The question is this. At which share of P replaced by Si does the distance to the site's neighbours of B6AsP5 (Cm) reach 1.9952 Å, within 0.0010 Å? Calculations with LDA in CP2K 2026.2 will answer it. Runs are possible at 0, 6.67, 10 and 20 %, and at no other setting.

A first calculation at 20 % yields 2.0201 Å. The value from the first run is too high. That run used the outermost setting, so nothing lies further in that direction. We therefore turn to 6.67 %, and obtain 1.9955 Å. That value falls within the tolerance, and the search stops here.